Among 11 iodine-doped crystals, we look for one with a substitution energy of -0.342 eV, within 0.050 eV. The substitution energy is calculated for one candidate at a time with SevenNet-0 in SevenNet 0.13.0.

The starting point is the distance to the site's neighbours of each candidate, which earlier calculations have already supplied:

```
candidate  crystal structure                            defect  mean distance to neighbours (Å)
HfSe2                      –  I-doped, sheet, cell of 36 atoms                           2.9917
Li2Se           antifluorite         I-doped, cell of 48 atoms                           2.9304
In2Se3                     –  I-doped, sheet, cell of 30 atoms                           3.1823
MgCdTe2                P-4m2         I-doped, cell of 32 atoms                           3.0372
NbPbS2              P6_3/mmc         I-doped, cell of 32 atoms                           2.7562
GeS                        –  I-doped, sheet, cell of 32 atoms                           2.9889
Pb2SeS                  R-3m         I-doped, cell of 28 atoms                           3.3384
Al4Te2SeS                  –  I-doped, sheet, cell of 32 atoms                           2.9399
Bi4Te3S3                   –  I-doped, sheet, cell of 20 atoms                           3.2506
Zn5Se2S3                 R3m         I-doped, cell of 30 atoms                           2.7511
Cd3TeSeS                P3m1         I-doped, cell of 24 atoms                           3.0257
```

Previous results for iodine-doped crystals point to a pattern. Those with a larger distance to the site's neighbours tend to have a lower substitution energy, and this pattern steers the search.

First in line is I-doped Bi4Te3S3, with a result of -0.587 eV.

To bring the value up toward the target, we take I-doped In2Se3, with a smaller distance to the site's neighbours of 3.1823 Å. Its result is -0.347 eV.

The value now falls within the accepted range around the target, so this is the crystal the search was after.